For BaSrHf2O6 (Cmcm) we set out to find the share of Hf replaced by Zr at which its lattice parameter b reaches 8.3402 Å, within 0.0030 Å, by calculation with PBE in VASP 6.6.1. Only the settings 0, 25, 50, 75 and 100 % were available for runs, and no values between them have been computed.

The search opened with a run at 75 %, which gave 8.3870 Å. That was higher than wanted, but one run could not show which way to go, so we probed at 50 % as well and found 8.3725 Å. Since the previous step moved the right way without reaching the target, the next run was placed further on, at 0 %, giving 8.3411 Å. That is close enough to the target of 8.3402 Å, and no further runs were needed.